Calculations with r2SCAN in GPAW 26.7.0 are used to find, among 14 crystals of space group R-3c that contain oxygen, one whose lattice parameter c equals 15.1481 Å within 0.1000 Å. One candidate is calculated at a time.

The mean atomic mass of each candidate is already known and is listed below.

| candidate | mean atomic mass (u) |
|---|---|
| YAlO3 | 33 |
| LiTaO3 | 47 |
| MgGeO3 | 29 |
| CdPbO3 | 74 |
| MnCO3 | 23 |
| FeCO3 | 23 |
| Cr2O3 | 30 |
| LiBiO3 | 53 |
| CaCO3 | 20 |
| LaCuO3 | 50 |
| CaSiO3 | 23 |
| CaGeO3 | 32 |
| ZnGeO3 | 37 |
| V2O3 | 30 |

Earlier results for crystals of space group R-3c that contain oxygen show that those with a higher mean atomic mass mostly have a smaller lattice parameter c. This guides the choice of the next candidate. CdPbO3 is taken first. Its lattice parameter c comes out as 14.5152 Å. Too low, so the search moves to a lower mean atomic mass. LiBiO3, with 53 u, gives 14.1885 Å. Contrary to the tendency assumed, LiBiO3 gives a result further from the target. Other factors besides the mean atomic mass evidently play a part. Since the result is below target, ZnGeO3 is chosen for its lower mean atomic mass of 37 u. It gives 14.3786 Å. Since the result is below target, MgGeO3 is chosen for its lower mean atomic mass of 29 u. It gives 14.3710 Å. Against the guiding tendency, the value for MgGeO3 is further from the target. The search continues, taking this into account, since the mean atomic mass is not decisive on its own. Since the result is below target, CaCO3 is chosen for its lower mean atomic mass of 20 u. It gives 16.9840 Å. As the result exceeds the target, the next candidate should have a higher mean atomic mass. FeCO3, with 23 u, yields 15.0937 Å. The search therefore ends with this crystal, having required six runs in total.